The aim is the share of In replaced by Al at which In4SbAsP2 (Pmm2) has a Poisson's ratio of 0.3098 (tolerance 0.0020). Runs were done with PET-MAD-S 1.6+D3(BJ) in UPET. Only 0, 25, 50, 75 and 100 % can be run, and nothing in between.

I began at 100 % and got 0.2623. Too low at the extreme setting means the remaining settings are all on one side. The next run uses 75 % and returns 0.2766.

Fitting a line through the last two results puts the target near 17 %. I ran the nearest setting, 25 %: 0.2920. That step went the right way but not far enough, so next is 0 %: 0.3086. This meets the target within the tolerance. Total: four runs.